Share of S replaced by Te needed for a given mean nearest-neighbour distance in MoSeS (single layer)

Target: a mean nearest-neighbour distance of 2.4990 Å ± 0.0080 Å for MoSeS (single layer). Setting varied: share of S replaced by Te. Method: PBEsol, run in VASP. Only the settings 0, 25, 50, 75 and 100 % are available for runs.

At 0 % the first run gives 2.4299 Å. The value from the first run, taken at an end of the range, is too low. This leaves the settings on one side only, and 25 % comes next, giving 2.4557 Å. By a straight line through the last two points, the target lies at about 67 %. 75 % is nearest and gives 2.5221 Å. The last two runs give a linear estimate of about 58 %. At 50 %, the nearest available setting, the result is 2.4842 Å. The target 2.4990 Å lies between the results of the neighbouring settings 50 % and 75 %, yet both miss the tolerance. Closest: 50 %, giving 2.4842 Å. Linear interpolation puts the target at about 60 %.